Screening crystals that contain nitrogen by minimum direct gap

We look for the crystal among 13 crystals that contain nitrogen whose minimum direct gap is 2.5 eV, within 0.1 eV, and calculate the minimum direct gap of one candidate at a time with LDA in Quantum ESPRESSO 7.5. Before these calculations, the crystal structures had been relaxed with PBE.

The known mean atomic mass of the candidates is collected in the following table.

```
candidate,structure,mean atomic mass (u)
Y2Al3BN6,P3m1,29.47
Sn3N4,I-43d,58.88
AlIn2N3,P-3m1,49.77
Al3PN2,Cmc2_1,23.32
ScAl2InN4,P3m1,33.72
Al2B3N5,Cm,15.64
AlGa2N3,Imm2,34.74
Ba2Hf2N3F3,P-4m2,73.07
Si5GeN8,R-3m,23.22
Sc2AlIn2N5,Imm2,41.66
Li2ZrN2,P-3m1,26.62
Al4GaBN6,P3m1,22.71
AlGa5N6,P31m,38.30
```

The search draws on a trend among crystals that contain nitrogen: in earlier results, those with a higher mean atomic mass mostly show a smaller minimum direct gap. The search starts with AlGa2N3, whose minimum direct gap comes out at 2.3 eV. Since the value is too low, the search moves to Y2Al3BN6, whose mean atomic mass is lower at 29.47 u. Its result is 2.0 eV. Against expectation, Y2Al3BN6 lands further from the target. The mean atomic mass alone does not govern the result, so we keep searching. To raise the result, the next candidate is Al4GaBN6, whose mean atomic mass of 22.71 u is lower. It gives 3.5 eV. A linear estimate calls for a mean atomic mass of about 27.22 u. The nearest candidate still untried is Li2ZrN2, at 26.62 u, and its result is 2.3 eV. The last two results, joined by a straight line, reach the target at a mean atomic mass of about 25.97 u. Next comes Al3PN2, the closest left at 23.32 u, which gives 2.5 eV. This meets the target of 2.5 eV, so this crystal is the one sought.